**Picking from crystals that contain germanium by mean nearest-neighbour distance**

Target mean nearest-neighbour distance: 2.58 Å, within 0.03 Å. Candidates: 13 crystals that contain germanium. Calculated one by one, PBEsol, the unnamed code. Table of candidates with their known mean atomic mass:

```
candidate      structure  mean atomic mass (u)
SiGe4               Imm2                 63.72
Si4Ge               C2/m                 36.99
GePb         zinc blende                139.91
Co5Ni3Ge4           Pmm2                 63.44
LaTiGe2             Cmcm                 83.01
SiGe4Sn4C           Imm2                 80.55
YV3Mn3Ge6           P6mm                 64.79
Si4Ge3Sn4C5           Pm                 54.07
ZnCuAgGeS4           I-4                 54.71
Ag6WGeS8              Pm                 72.51
ZnCoGe2S4         P4/mmm                 49.73
WSiGe2O8            P3m1                 40.43
InAg2Ge           P4/mmm                100.80
```

For crystals that contain germanium, a higher mean atomic mass mostly goes with a larger mean nearest-neighbour distance. That is from earlier results. We use it to pick the next candidate.

First calculation, ZnCoGe2S4: 2.28 Å.

Too low a result points to a higher mean atomic mass, and SiGe4Sn4C, at 80.55 u, is calculated next, yielding 2.40 Å.

Under target, so higher mean atomic mass next. Candidate InAg2Ge, mean atomic mass 100.80 u. Result: 2.97 Å.

From the last two results, a straight line points to a mean atomic mass of about 86.94 u. Ran LaTiGe2 (83.01 u): 2.71 Å.

Result: none. Wanted a crystal with a mean atomic mass between 80.55 u and 83.01 u. This follows from the results so far and the rule that guided the search. No remaining candidate has a value there. LaTiGe2 was nearest, at 2.71 Å.